Question: at which pressure does the volume per atom of YCuSO (Pmm2) reach 17.44 Å³, within 0.10 Å³? Calculations with PBE in CP2K are used to find out. Calculations are limited to 0, 5, 10, 15 and 20 GPa.

The first setting tried is 10 GPa, which gives 15.83 Å³.

Pressure lowers the volume per atom. With the value too low, that points to 0 GPa as the next setting. Result: 17.45 Å³. This meets the target of 17.44 Å³. Search ends.